## Which biaxial strain in the (0001) plane gives Li4AgF5 (R-3m) the wanted density

At what biaxial strain in the (0001) plane does the density of Li4AgF5 (R-3m) reach 3.92 g/cm³, within 0.01 g/cm³? Calculations with PBE in VASP 6.6.1 answer the question. Runs were possible at a fixed set of values, namely 0, +1, +2 and +3 %.

The first run, at +2 %, gives 3.87 g/cm³. A known effect guides the next step: stretching a crystal usually lowers its density. The value so far is too low. So the search moves to 0 %. That run gives 3.99 g/cm³.

A straight line through the last two runs reaches the target at about +1.2 %. The nearest available setting is +1 %, which gives 3.93 g/cm³. This meets the target closely enough, and the search ends.